**Search among lithium-doped crystals for a target maximum gap near the Fermi level**

Among 14 lithium-doped crystals, I searched for one with a maximum gap near the Fermi level within 0.100 eV of 2.024 eV, calculating the candidates one at a time with r2SCAN+rVV10 in the unnamed plane-wave code.

The following table shows, for every candidate, the distance to the site's neighbours known from earlier calculations.

```
candidate    crystal structure                      defect  mean distance to neighbours (Å)
SiC                       P3m1  Li-doped, cell of 70 atoms                             2.08
GeO2                    rutile  Li-doped, cell of 24 atoms                             1.96
InCuSe2                  I-42d  Li-doped, cell of 40 atoms                             2.50
GaN                zinc blende  Li-doped, cell of 32 atoms                             2.05
La2MgMnO6                  R-3  Li-doped, cell of 40 atoms                             2.02
ZnAlGaO4                  Imma  Li-doped, cell of 28 atoms                             1.96
SnSb2Te2Se2                R3m  Li-doped, cell of 28 atoms                             2.56
CuSiO3                    Pmma  Li-doped, cell of 40 atoms                             1.91
InSe                       R3m  Li-doped, cell of 28 atoms                             2.72
S                       P3_221  Li-doped, cell of 27 atoms                             2.51
Mg3ZnO4                  Pm-3m  Li-doped, cell of 64 atoms                             2.14
SnS2                    P6_3mc  Li-doped, cell of 24 atoms                             2.55
ZnAg2I4                 Pmn2_1  Li-doped, cell of 28 atoms                             2.72
AlN                zinc blende  Li-doped, cell of 54 atoms                             2.05
```

For lithium-doped crystals, earlier results indicate that a larger distance to the site's neighbours mostly goes with a smaller value of maximum gap near the Fermi level, and I chose the candidates with this in mind.

I started with Li-doped InCuSe2, which gives 0.280 eV.

That is too low, so I turned next to a crystal with a smaller distance to the site's neighbours: Li-doped GaN, whose distance to the site's neighbours is 2.05 Å. It gives 2.009 eV.

So this is the crystal that the search was meant to find, reached after two runs.